Exercise: choosing from crystals with the rutile structure by formation energy

Using PBE+D3(BJ) in VASP, we calculated the formation energy of one candidate at a time, looking among 8 crystals with the rutile structure for a value of −3.58 eV/atom within 0.05 eV/atom. Before any runs were made, the mean atomic mass of every candidate was available, and the table listed it.

\begin{tabular}{lr}
\hline
candidate & mean atomic mass (u) \\
\hline
SnS2 & 61 \\
AgF2 & 49 \\
GeO2 & 35 \\
HgF2 & 80 \\
CdF2 & 50 \\
CrBr2 & 71 \\
TaS2 & 82 \\
MgF2 & 21 \\
\hline
\end{tabular}

The choice was guided by earlier results for crystals with the rutile structure: among them, a higher mean atomic mass mostly came with a higher formation energy.

The first candidate was AgF2, whose formation energy came out as −1.09 eV/atom.

Since the last result was too high, a candidate with a lower mean atomic mass was taken. For MgF2 (21 u), −3.59 eV/atom was obtained.

The result was within the tolerance of the target, which identified this crystal as the one sought.